Question: which of 10 films with (100) faces that contain oxygen has an electron affinity of 2.296 eV, within 0.100 eV? The electron affinity is calculated for one candidate at a time, with PBEsol in GPAW. Before these calculations, all structures had been relaxed using r2SCAN. The table below gives the band gap of the candidates as found in earlier calculations.

| candidate | crystal structure | film | band gap (eV) |
|---|---|---|---|
| Ga2O3(100) | C2/m | 17.9 Å | 2.1 |
| Li2GeO3(100) | Cmc2_1 | 9.7 Å | 3.9 |
| SiGeO4(100) | P2_1 | 4.3 Å | 4.4 |
| NaNO2(100) | Imm2 | 7.1 Å | 2.4 |
| Cd2Sn3O8(100) | C2/m | 10.6 Å | 1.7 |
| SnSiO4(100) | P-42_1m | 4.5 Å | 2.6 |
| CaSO4(100) | Cmcm | 10.5 Å | 5.6 |
| ZrSO(100) | P4/nmm | 9.0 Å | 1.5 |
| HfSnO4(100) | P2_1/m | 11.3 Å | 2.0 |
| SiO2(100) | rutile | 12.6 Å | 4.7 |

Guide for the choice: in earlier results for films with (100) faces that contain oxygen, a larger band gap mostly comes with a smaller electron affinity.

Run 1 is ZrSO(100). Result: 4.368 eV.

To bring the value down, Li2GeO3(100) is chosen (band gap 3.9 eV, larger). Result: 2.272 eV.

That matches. Search done after two runs.